This section searches for the biaxial strain in the (0001) plane that gives Ti2AlC (P6_3/mmc) a mean nearest-neighbour distance of 2.313 Å, within 0.001 Å, using CHGNet 0.3.0 in the chgnet package. The workflow can run calculations only at -2, -1, 0, +1 and +2 %.

At 0 %, the first calculation gives 2.305 Å.

So far the result is too low, and stretching a crystal usually moves its atoms apart. The search therefore moves to +2 %, on the side that corrects this, and obtains 2.314 Å.

The result is within the tolerance, which ends the search.